This report tracks a search among 16 crystals that contain magnesium for a band gap of 1.4 eV within 0.1 eV, using PBEsol in VASP 6.6.1, one candidate per run. The mean nearest-neighbour distance of each candidate is known from earlier calculations:

| candidate | mean nearest-neighbour distance (Å) |
|---|---|
| Mg3Ag2Te4 (P-43m) | 2.79 |
| MgAl2GeN4 (I-4) | 1.91 |
| MgHgO2 (R3m) | 2.03 |
| K2Mg2SbAs (Imma) | 3.01 |
| RbMg4As2P (P4/mmm) | 2.76 |
| Mg2CrMoN4 (P-6m2) | 2.07 |
| SrMgSi (P4/nmm) | 2.95 |
| MgAl4HgO8 (F-43m) | 1.95 |
| MgSnS2 (Pmmm) | 2.67 |
| MgZn3Se4 (P3m1) | 2.45 |
| Mg6Sb3As (R-3m) | 2.73 |
| Mg10AlAs (Amm2) | 3.00 |
| Mg2Zn3HgTe6 (P3m1) | 2.68 |
| Mg3CdSn2O8 (Imm2) | 2.06 |
| Sr2MgSn2O7 (P-42_1m) | 2.04 |
| MgVSbO6 (Cm) | 1.85 |

Among crystals that contain magnesium, a larger mean nearest-neighbour distance has mostly gone with a smaller band gap in earlier results, and the choice follows this. The first candidate is Mg2Zn3HgTe6, with a band gap of 0.5 eV. The value falls short, so we choose a smaller mean nearest-neighbour distance. MgZn3Se4, with 2.45 Å, gives 1.4 eV. That matches the target of 1.4 eV, so this crystal is the one sought. The search ends after two runs.